Among 11 crystals that contain magnesium, one with a band gap of 6.152 eV, within 0.100 eV, was to be found. Candidates were calculated one at a time with LDA in SIESTA. The mean atomic mass is already known for every candidate and is listed below:

| candidate | structure | mean atomic mass (u) |
|---|---|---|
| MgNiO2 | R-3m | 29 |
| Li2MgNb2O7 | I4/mmm | 28 |
| Mg2GaAuS4 | I-42m | 55 |
| Mg4CdO5 | Immm | 29 |
| CaMg14Zr | P-6m2 | 29 |
| MgCdTeS | R3m | 74 |
| MgZn2Cd3O6 | P31m | 49 |
| MgZr3 | Pm-3n | 74 |
| MgSiO3 | Pnma | 20 |
| MgIn4CdTe8 | F-43m | 115 |
| MgGeI2O2 | Pmm2 | 64 |

The candidates were chosen with the help of earlier results for crystals that contain magnesium, in which a higher mean atomic mass mostly goes together with a smaller band gap.

The first calculation was done for MgZr3 and gave a band gap of 0.000 eV. Too low a result was obtained, and the next candidate, Li2MgNb2O7, was picked for its lower mean atomic mass of 28 u. Its result is 1.378 eV. Too low, so the search moved to a lower mean atomic mass, choosing MgSiO3 at 20 u. It gave 6.113 eV. This agrees with the target of 6.152 eV within the tolerance, and the search was concluded with this crystal. In total, three runs were made.